### Finding the pressure at which ZnCd2F6 (Immm) reaches a set volume per atom

The task is to find the pressure at which ZnCd2F6 (Immm) has a volume per atom of 11.863 Å³, within 0.050 Å³. The runs use rev-vdW-DF2 in VASP. Runs can be done only at 0, 3, 6 and 12 GPa.

Run one is made at 0 GPa and gives 12.483 Å³. Next step: 3 GPa, chosen because the value is too high and pressure lowers the volume per atom. This run gives 12.161 Å³. From the last two runs, a linear estimate gives about 5.8 GPa. Of the settings available, 6 GPa is nearest: 11.882 Å³. Since this lies within the tolerance of the target value, no further runs are needed.

Below is a summary of all runs, kept in the order in which they were performed.

```
pressure (GPa),volume per atom (Å³)
0,12.483
3,12.161
6,11.882
```